For InCo2Sb (C2/m) I look for the biaxial strain in the (100) plane that brings the volume per atom to 15.834 Å³ within 0.050 Å³. The runs are PBEsol calculations done in VASP. Calculations can be done at -4.5, -3, -1.5 and 0 % and at no other settings.

The first run, at -3 %, gives 15.440 Å³.
Because stretching a crystal usually gives it more volume, a value that is too low tells me which side to search. I choose 0 % and obtain 15.946 Å³.
With the target enclosed by the runs at -3 % and 0 %, I take -1.5 % from the interval between them and obtain 15.680 Å³.
No available setting meets the target. The neighbouring settings -1.5 % and 0 % give results on either side of 15.834 Å³, and neither is close enough. I report 0 % as the closest, with 15.946 Å³, and estimate by linear interpolation that the target would be reached at about -0.6 %.